Here the search runs over 14 crystals of three elements: the aim is a band gap of 3.11 eV, within 0.20 eV, and each candidate is calculated on its own with HSE06 in VASP 6.6.1. Each structure had first been relaxed with PBE, a separate method from that used for the calculations themselves. The mean atomic mass of each candidate is already known, and is listed below.

```
candidate,structure,mean atomic mass (u)
CsRbBr8,Pc,86
ScGa2N3,P6_3mc,38
NdClO,Cmme,65
Sn2PbSe3,P-3m1,114
LuVO4,I4_1/a,48
AgHF2,R-3m,37
VAg3O4,C2/c,55
Lu2Si2O7,C2/m,47
Hg2TeSe,R3m,152
TaIr3O8,Cmmm,74
K3PS4,I-42m,35
PbAs2O6,P-31m,50
Si5GeSn2,Pm,56
Sc5InN6,P2/m,35
```

Looking at earlier results for crystals of three elements, a higher mean atomic mass generally comes with a smaller band gap. This trend, limited to crystals of three elements, shapes the search.

Beginning with NdClO, we obtain a band gap of 4.70 eV. Since the value is above the target, a crystal with a higher mean atomic mass comes next. CsRbBr8, whose mean atomic mass is 86 u, yields 3.22 eV. With that result, the search has found its crystal, after two runs.